At which biaxial strain in the (001) plane does the in-plane stress of WO3 (P4/nmm) reach -4.035 GPa, within 0.800 GPa? We answer this with LDA calculations in Quantum ESPRESSO. For this question, the workflow performs runs at -1.6, -0.8, +0.8 and +1.6 % and at no intermediate setting.

The search begins at -1.6 %, with a result of -7.635 GPa. The current result is too low, and more stretching needs more tensile stress. The next run therefore uses +0.8 % and yields 3.957 GPa. A linear estimate from the last two runs puts the target near -0.85 %. We run at -0.8 %, the closest available setting, and obtain -3.869 GPa. The result matches the target of -4.035 GPa within the tolerance, and the search stops after three runs.

The following table collects every run from this report in the order of execution.

| strain (%) | in-plane stress (GPa) |
|---|---|
| -1.6 | -7.635 |
| 0.8 | 3.957 |
| -0.8 | -3.869 |